# Search for the biaxial strain in the (0001) plane at which Ti3NbC4 (R-3m) reaches a given strain normal to the plane

For Ti3NbC4 (R-3m), the biaxial strain in the (0001) plane is varied until the strain normal to the plane comes to -1.22 % within 0.10 %. Runs use VASP with LDA. Each run must use one of the following settings: -2, -1, +1 and +2 %.

The first run, at -2 %, gives 1.27 %. It is known that a crystal that is stretched in a plane usually gets thinner across it. As the value so far is too high, -1 % is chosen next and yields 0.63 %. A straight line through the last two runs reaches the target at about +1.9 %. The nearest available setting, +2 %, gives -1.24 %. The run at +2 % gives -1.24 %, which meets the target of -1.22 %. The search took three runs.

The following table gives every run in order of execution.

\begin{tabular}{lr}
\hline
strain (\%) & normal strain (\%) \\
\hline
-2 & 1.27 \\
-1 & 0.63 \\
2 & -1.24 \\
\hline
\end{tabular}